This record addresses the following question: at which isotropic strain does the volume per atom of Ta (diamond) reach 28.59 Å³, within 0.05 Å³? The answer is determined by calculations with PBE in the unnamed plane-wave code. Results exist for the settings 0, +0.14, +3.28 and +5.01 % only. Intermediate settings were not computed.

The run at 0 %, the first of the series, gives 28.46 Å³.

As a stretched lattice has more volume per atom, and the value obtained so far was too low, the search continued with +3.28 %. The result was 31.36 Å³.

A linear estimate from the last two results places the target near +0.15 %. The closest setting, +0.14 %, gives 28.58 Å³.

The result is close enough to 28.59 Å³, so no further runs are needed. The search took three runs.

All of the runs described in this section appear in the table below, ordered as they were performed.

| strain (%) | volume per atom (Å³) |
|---|---|
| 0 | 28.46 |
| 3.28 | 31.36 |
| 0.14 | 28.58 |